## Finding the strain along [0001] under uniaxial stress that gives ZnCdSeS (P3m1) the minimum direct gap we want

For ZnCdSeS (P3m1), we look for the strain along [0001] under uniaxial stress that brings the minimum direct gap to 0.34 eV, within 0.01 eV. Each run uses LDA in CP2K 2026.2. Here the calculations cover 0, +1.2, +2.4 and +3.6 % and no other settings.

Our first try is at 0 %, and it comes out at 0.49 eV. Starting at an end of the range, we get a value that is too high. That leaves one direction to search in. +1.2 % comes next and gives 0.42 eV. A straight line through the last two runs hits the target at about +2.6 %. The nearest setting we can use is +2.4 %, and it gives 0.34 eV. This one lands close enough to 0.34 eV, inside the tolerance, and the search ends.

Below, the runs appear in the order we made them, each one as described above.

| strain (%) | minimum direct gap (eV) |
|---|---|
| 0 | 0.49 |
| 1.2 | 0.42 |
| 2.4 | 0.34 |